Target: a density of 8.738 g/cm³ for NbFeSb (half-Heusler), within 0.010 g/cm³. Variable: strain along [001] under uniaxial stress. Method: PBEsol in VASP. The available settings are restricted to 0, +1.5, +3 and +4.5 %.

At 0 %, the first calculation yields 8.804 g/cm³.

The current value is too high. Since stretching a crystal usually lowers its density, the next run moves to +3 %, which gives 8.665 g/cm³.

A straight line through the last two runs reaches the target at about +1.4 %. The nearest available setting is +1.5 %, which gives 8.734 g/cm³.

With this result inside the tolerance of the target, the search is complete.